**Screening crystals of three elements for a target effective electron mass**

Which of 11 crystals of three elements has an effective electron mass of 0.18 mₑ, within 0.02 mₑ? The candidates were calculated one at a time with rev-vdW-DF2 in CP2K to answer this.

Earlier calculations give the minimum direct gap of every candidate, and these values are collected in the following table.

| candidate | minimum direct gap (eV) |
|---|---|
| ScAlN2 (R-3m) | 2.57 |
| Ti3GeO8 (Cmmm) | 1.41 |
| Sr2Bi2Se5 (P-3m1) | 0.58 |
| Ba2Bi2Se5 (P-3m1) | 0.45 |
| SiGe5N8 (I-4) | 1.96 |
| SrAs2C (R-3m) | 0.70 |
| Mg3PbSe4 (P-43m) | 1.72 |
| ZrPtS4 (P2/m) | 0.83 |
| Ca2Bi2Se5 (P-3m1) | 0.75 |
| ScInN2 (I-42d) | 2.24 |
| HfSi5N8 (I-4) | 3.49 |

For crystals of three elements, previous results indicate that the effective electron mass is mostly larger when the minimum direct gap is larger, and the search made use of this. The first candidate is SiGe5N8, whose effective electron mass comes out as 0.24 mₑ. The value is too high, which points to a crystal with a smaller minimum direct gap, and Mg3PbSe4, whose minimum direct gap is 1.72 eV, yields 0.44 mₑ. That Mg3PbSe4 moves the result away from the target shows that the minimum direct gap is not the only factor at work, and the search carries on. To bring the value down, the search moves to a smaller minimum direct gap and takes Sr2Bi2Se5 (0.58 eV), which gives 0.18 mₑ. This crystal meets the target within the tolerance and ends the search.